## Which of the films with (0001) faces that contain oxygen meets a target ionisation energy

Target: an ionisation energy of 5.67 eV, within 0.06 eV. Candidates: 9 films with (0001) faces that contain oxygen. Method: LDA in SIESTA, one candidate per run. The crystal structures were relaxed beforehand with PBEsol. The band gap of every candidate is known from earlier calculations:

\begin{tabular}{lrrr}
\hline
candidate & crystal structure & film & band gap (eV) \\
\hline
Si7S2O12(0001) & – & 13 Å, S at the surface & 2.84 \\
Ga2O3(0001) & R-3c & 9.0 Å & 2.84 \\
GaInO3(0001) & R-3 & 4.7 Å & 1.39 \\
SiO2(0001) & P3\_121 & 5.5 Å & 3.49 \\
ScInO3(0001) & R-3 & 19.2 Å & 3.02 \\
TiZnO3(0001) & R-3 & 9.2 Å & 3.17 \\
MgGeO3(0001) & R-3 & 13.8 Å & 3.75 \\
InCu3O2(0001) & R-3m & 6.5 Å & 0.92 \\
Si7Se2O12(0001) & – & 13 Å, Se at the surface & 2.32 \\
\hline
\end{tabular}

Among films with (0001) faces that contain oxygen, earlier results link a larger band gap to a higher ionisation energy in most cases. The search uses this. First calculated is TiZnO3(0001): 6.67 eV. Above the target. Next is Si7Se2O12(0001), whose band gap is smaller at 2.32 eV, giving 6.57 eV. Since the result lies above the target, GaInO3(0001) comes next, with a smaller band gap of 1.39 eV. Its value is 5.64 eV. After three runs, GaInO3(0001) gives 5.64 eV, meeting the target.